We look for the share of Zn replaced by Ga at which ZnN (zinc blende) has a maximum zone-centre vibration frequency of 641.4 cm⁻¹. A deviation of up to 10.0 cm⁻¹ is accepted. The calculations use HSE06 in the unnamed code. We can run calculations at the following settings only: 0, 25, 50, 75 and 100 %.

The first setting tried is 0 %. The calculation gives 468.9 cm⁻¹.

The first run was made at a setting at one end of the range, and its value was too low, so only settings on one side remain. The next run therefore uses 50 %, which gives 677.8 cm⁻¹.

One result is above the target and one below, at 0 % and 50 %. The next run uses 25 %, a setting between them. The result is 643.1 cm⁻¹.

The result falls inside the tolerance. The search is complete.

If we interpolate between the runs, exactly 641.4 cm⁻¹ corresponds to about 24.8 %.